For KLaHf2O6 (Amm2), the question is which pressure brings the density to 7.45 g/cm³, within 0.02 g/cm³. This is answered by calculations with PET-OMat-S in UPET. Runs are limited to 0, 2.5, 5 and 7.5 GPa, and no intermediate settings are available.

At 7.5 GPa, the starting point, the result is 7.79 g/cm³. Physically, pressure raises the density. As the value so far is too high, the next run was made with 5 GPa, which yields 7.69 g/cm³.

Drawing a straight line through the two most recent points gives about −1.0 GPa for the target. The closest setting we can use is 0 GPa, and it yields 7.44 g/cm³. The target value is thus reached within the tolerance, and the search ends at this point.